Among 13 crystals of space group Pmm2, I looked for one with a density of 2.978 g/cm³ (within 0.400 g/cm³), calculating candidates one by one with rVV10 in VASP.

Each candidate's mean atomic mass, which was available beforehand, is given below.

```
candidate  mean atomic mass (u)
HfTa2NbN4                  86.2
Ga2B2AsN3                  34.8
NbWSe3S                    91.0
GaNiS2Br2                  58.7
CrAlCl2O2                  30.3
RhRu11                    101.2
Hf2TaNbN4                  85.9
Ti2TaNbN4                  53.2
MnAlCl2O2                  30.8
TiGaS2Br2                  56.9
Ba2NbBiO6                  67.3
GaB3As2N2                  35.0
CuIrWMo                   133.9
```

As a guide, earlier results for crystals of space group Pmm2 suggest that a higher mean atomic mass usually goes with a higher density, and candidates are chosen on that basis.

Starting with NbWSe3S, the result is 7.021 g/cm³.

Since the result is above the target, I chose a crystal with a lower mean atomic mass, namely GaNiS2Br2 (58.7 u), which gave 4.413 g/cm³.

Draw a straight line through the last two points. It reaches the target at a mean atomic mass of roughly 40.9 u. GaB3As2N2, at 35.0 u, is the closest match left. It gives 3.958 g/cm³.

The value is too high. Moving to a lower mean atomic mass, the next candidate was CrAlCl2O2, with 30.3 u, and it gave 3.231 g/cm³.

This is the crystal in question, and the search ends after four runs.